Dependence of the density of K3SbO4 (P-43n) on biaxial strain in the (001) plane

The biaxial strain in the (001) plane at which K3SbO4 (P-43n) has a density of 3.102 g/cm³ (tolerance 0.010 g/cm³) is determined from a series of r2SCAN calculations with VASP 6.6.1. Calculations are available only at -4.5, -3, -1.5 and 0 %.

Run 1: 0 %, result 3.062 g/cm³. The result is too low. The next setting, −3 %, was taken on the side indicated by the fact that stretching a crystal usually lowers its density. It gave 3.200 g/cm³.

A straight line through the last two runs reaches the target at about −0.9 %. The nearest available setting is −1.5 %, which gives 3.130 g/cm³. No available setting reaches 3.102 g/cm³ within the tolerance. The two results that enclose it come from the neighbouring settings −1.5 % and 0 %. −1.5 % is the closer one, with 3.130 g/cm³. Linear interpolation places the target at about −0.9 %.